### Tuning the volume per atom of Ca2P (R-3m) by biaxial strain in the (0001) plane

The target is a volume per atom of 32.478 Å³ for Ca2P (R-3m), with a tolerance of 0.040 Å³. The biaxial strain in the (0001) plane is varied between runs, each calculated with PBE+D3(BJ) in GPAW. At settings other than -1.5, -1, -0.5 and 0 %, no runs could be done.

The search begins at -1.5 %, where the result is 32.135 Å³. It is known that stretching a crystal usually gives it more volume. With the current value too low, the search therefore moves to -0.5 %, where the result is 32.580 Å³.

Between -1.5 % and -0.5 % the result passes the target. A run at the intermediate setting -1 % gives 32.362 Å³. The settings -1 % and -0.5 % are adjacent, and the target of 32.478 Å³ lies between their results, but neither result falls within the tolerance. The closer of the two is -0.5 %, with 32.580 Å³. Linear interpolation between them reaches the target at about -0.73 %.